Our aim is a minimum direct gap of 0.49 eV for ZnAl2SnO6 (P-3m1), within 0.03 eV, by choosing the biaxial strain in the (0001) plane. We find the right setting through B3LYP calculations done with VASP. Before these calculations, the structures were relaxed with a different method, PBE+D3(BJ). For this question, results are available only for -2, -1, 0, +1 and +2 %.

At -1 %, the first calculation yields 0.65 eV.

The result exceeds the target, and we do not yet know which way to go. So we try 0 %, where the value is 0.48 eV.

This is within the tolerance, so the search ends here.

If we interpolate between the runs, the value 0.49 eV itself lies at about -0.06 %.